To locate the strain along [11-20] under uniaxial stress at which WMoSe3S (P3m1) attains a volume per atom of 18.96 Å³ within 0.02 Å³, we performed PBE+D3(BJ) calculations in VASP at several settings. Only the settings -1.6, -0.8, 0, +0.8 and +1.6 % are admissible in the runs, which means that the search proceeds over these values alone.

The first run, at 0 %, gives 19.17 Å³. As the current result is too high and stretching a crystal usually gives it more volume, the search continues on the side this indicates, with −0.8 %. That run gives 19.07 Å³.

A linear estimate based on the two latest runs puts the target near −1.68 %. Running at −1.6 %, the nearest available setting, we obtain 18.96 Å³. That is close enough to the target, so the search stops at this point, having taken three runs.